We want the biaxial strain in the (0001) plane at which Zn2GeSnO6 (R3) has a band gap of 2.203 eV, give or take 0.030 eV. The runs below use LDA in VASP. The choice is limited to -2.4, -1.2, 0, +1.2 and +2.4 %, so any answer has to be one of those.

I started at 0 %, which gives 2.061 eV. This falls short of the target. To find out which way to move, the next run is at −1.2 %, and it comes out at 2.199 eV. That is within the tolerance, so the search stops here.